A target formation energy among crystals of space group Fm-3m that contain boron

Among 8 crystals of space group Fm-3m that contain boron, the aim is to find one with a formation energy of −0.2554 eV/atom, within 0.0100 eV/atom, by calculating the formation energy with PBEsol in VASP for one candidate after another. The following table gives the known mean atomic mass of each candidate.

| candidate | mean atomic mass (u) |
|---|---|
| CsB3H3 | 24.1 |
| GdB12 | 22.1 |
| LaGdB12 | 30.4 |
| ZrB12 | 17.0 |
| Sc6InSnB2 | 52.5 |
| KB3H3 | 10.7 |
| YB12 | 16.8 |
| Sc6TlSnB2 | 61.4 |

Since earlier results for crystals of space group Fm-3m that contain boron show a higher mean atomic mass mostly going with a lower formation energy, the candidates are chosen accordingly.

For ZrB12, the first candidate, the result is −0.2303 eV/atom. Since the result is too high, the next candidate has a higher mean atomic mass. This is GdB12, at 22.1 u, and it gives −0.2576 eV/atom. The crystal thus meets the target within the tolerance, and the search ended.